For Bi2TeSeS (single layer), the biaxial strain in its plane is varied until the film height comes to 7.03 Å within 0.01 Å. Runs use the unnamed code with r2SCAN. Calculations can be run at -1.5, -0.75, 0, +0.75 and +1.5 % and at no other settings.

At 0 %, the first calculation gives 7.14 Å. The value is too high. With only one run the direction is unknown, so the next run probes +0.75 % and gives 7.08 Å. Drawing a straight line through the last two runs puts the target at about +1.38 %. The run at +1.5 %, nearest to it, gives 7.02 Å. The tolerance is met, which completes the search after three runs.

All runs from the steps above are collected here in the order of execution.

<table>
<tr><th>strain (%)</th><th>height (Å)</th></tr>
<tr><td>0</td><td>7.14</td></tr>
<tr><td>0.75</td><td>7.08</td></tr>
<tr><td>1.5</td><td>7.02</td></tr>
</table>